**The biaxial strain in the (111) plane at which Cu3Pt (Cu3Au type) reaches the wanted density**

In this part we want to find the biaxial strain in the (111) plane at which the density of Cu3Pt (Cu3Au type) reaches 12.302 g/cm³, within 0.020 g/cm³. To answer this we ran calculations with SevenNet-l3i5 in SevenNet. Only the settings -0.75, 0, +0.75 and +1.5 % were possible for the runs.

The run at −0.75 % comes out at 12.518 g/cm³. Our current value is too high. From physics we expect that stretching a crystal usually lowers its density. Following that, we chose 0 %, and it gave 12.404 g/cm³. The linear estimate from the last two runs is about +0.67 %. We used +0.75 %, the nearest available setting, which gives 12.293 g/cm³. We stopped here, since this result is within the tolerance. In total the search took three runs.